Using GPAW 26.7.0 with PBE, we search for the strain along [001] under uniaxial stress that gives GaPt3 (Cu3Au type) a Fermi velocity of 3.283 ×10⁵ m/s, accepting any result within 0.005 ×10⁵ m/s of this value. Within the present set of calculations, the setting can take only the values 0, +1.5, +3 and +4.5 %, and values in between are not accessible.

Starting at 0 %, we obtain 3.381 ×10⁵ m/s. The extreme setting used in the first run produced a value that was too high, which leaves only one side of the range open. The run with +3 % follows and gives 3.341 ×10⁵ m/s. Since the previous step was in the right direction but too short, we proceed to +4.5 %, where the result is 3.282 ×10⁵ m/s. The run at +4.5 % gives 3.282 ×10⁵ m/s, which is within the tolerance, so the search is complete after three runs. An interpolation between the calculated points indicates that the value would equal 3.283 ×10⁵ m/s at roughly +4.47 %.